Goal of this workflow: a density of 10.15 g/cm³ (within 0.01 g/cm³) for ZrCoBi (half-Heusler), reached by adjusting the strain along [110] under uniaxial stress. Each run is an r2SCAN calculation in VASP. Calculations are possible at -1.5, -0.75, 0, +0.75 and +1.5 %, and at no other settings.

Our first setting is +1.5 %, which gives 10.02 g/cm³. The result so far is too low. Since stretching a crystal usually lowers its density, the next run moves to 0 %, which gives 10.08 g/cm³.

Going by a straight line through the two latest results, the target should be at roughly −1.75 %. So we take −1.5 %, the nearest available, and obtain 10.15 g/cm³. The result falls within the tolerance, which completes the search.